Goal: find the biaxial strain in the (001) plane at which the Fermi velocity of FeNi (P4/mmm) reaches 4.250 ×10⁵ m/s, within 0.030 ×10⁵ m/s. Calculated with PBEsol in VASP. Settings are limited to -4.5, -3, -1.5 and 0 %. Other values cannot be run.

First run at 0 %: 4.506 ×10⁵ m/s. The first run used the setting at one end of the range. Its value was too high. Only settings on one side are left, so -1.5 % is next. It gives 4.462 ×10⁵ m/s. Good direction. Not enough. Tried -3 %: 4.263 ×10⁵ m/s. The result is within the tolerance. The search is finished after three runs.